**Worked example: searching crystals that contain molybdenum for a target minimum direct gap**

Our goal is a crystal with a minimum direct gap of 1.0 eV, allowing 0.1 eV either way. There are 10 crystals that contain molybdenum to choose from, and each calculation, done with LDA in SIESTA 5.4.2, covers one of them.

Earlier calculations give the mean nearest-neighbour distance for each candidate, as listed here.

| candidate | structure | mean nearest-neighbour distance (Å) |
|---|---|---|
| MoO2 | R3m | 2.01 |
| Mo2SeS3 | P-3m1 | 2.41 |
| MoN2 | P6_3/mmc | 1.61 |
| W3MoSe2S6 | Imm2 | 2.41 |
| MoSeS | P-6m2 | 2.46 |
| Sr2ZnMoO6 | Fm-3m | 2.09 |
| WMo3Te8 | P-6m2 | 2.72 |
| MoS2 | P6_3/mmc | 2.39 |
| MoO3 | P2_1/m | 1.77 |
| MoTeSe | P-3m1 | 2.60 |

This trend holds for crystals that contain molybdenum in earlier results: a larger mean nearest-neighbour distance mostly comes with a smaller minimum direct gap. It helps us decide which candidate to try.

The first candidate is MoO2. Its minimum direct gap comes out as 1.4 eV. Since the result exceeds the target, the next candidate has a larger mean nearest-neighbour distance. This is MoS2 (2.39 Å), which gives 1.8 eV. This time the rule of thumb failed: MoS2 took us further from the target. The mean nearest-neighbour distance alone does not decide the outcome. Since the result exceeds the target, the next candidate has a larger mean nearest-neighbour distance. This is WMo3Te8 (2.72 Å), which gives 1.0 eV. That matches the target of 1.0 eV, so the search ends with this crystal.